**Adjusting biaxial strain in the plane normal to [001] to reach a target volume per atom in C (diamond)**

At which biaxial strain in the plane normal to [001] does C (diamond) have a volume per atom of 5.59 Å³, to within 0.01 Å³? Calculations with r2SCAN in the unnamed code are used to answer this. Runs are possible only at the following settings: -3, -2.5, -0.5 and 0 %.

The first run, at 0 %, gives 5.64 Å³. So far the result is too high. It is known that stretching a crystal usually gives it more volume. Following this, the search moves to −2.5 % and obtains 5.39 Å³.

Following a linear estimate from the last two results, the target lies near −0.50 %, so the next run is at −0.5 %. It gives 5.59 Å³. Being within the tolerance, this result concludes the search.